Using PET-OMAD-S in UPET 0.3.1, the bulk modulus is calculated for one candidate after another, in order to find which of 9 crystals of space group Cm that contain carbon reaches 131.5 GPa within 7.0 GPa.

For each candidate, the formation energy has already been calculated. The values are as follows.

```
candidate   formation energy (eV/atom)
SiGe5C4                           0.74
HfTiCN                           -1.48
Si3Ge7C2                          0.35
HfTa2Nb2C5                       -0.75
Si7Ge3C4                          0.14
Si2C                              0.18
Si7GeC2                           0.14
Ge2Pb2C                           0.59
Ta3WC2N2                         -0.80
```

Among crystals of space group Cm that contain carbon, the bulk modulus has in earlier results mostly fallen as the formation energy rises, and the search is guided accordingly. The search begins with HfTiCN. Its bulk modulus is calculated to be 244.7 GPa. The value is too high. Taking HfTa2Nb2C5 next, whose formation energy is -0.75 eV/atom and thus higher, gives 278.7 GPa. For HfTa2Nb2C5, the result moved in the wrong direction, which shows that the formation energy is not the sole guide. The search is continued. As the value exceeds the target, the next candidate should have a higher formation energy. This is Si3Ge7C2, at 0.35 eV/atom, which gives 92.0 GPa. As the value falls short of the target, the next candidate should have a lower formation energy. This is Si7Ge3C4, at 0.14 eV/atom, which gives 132.5 GPa. This crystal is therefore the one sought, and the search ends.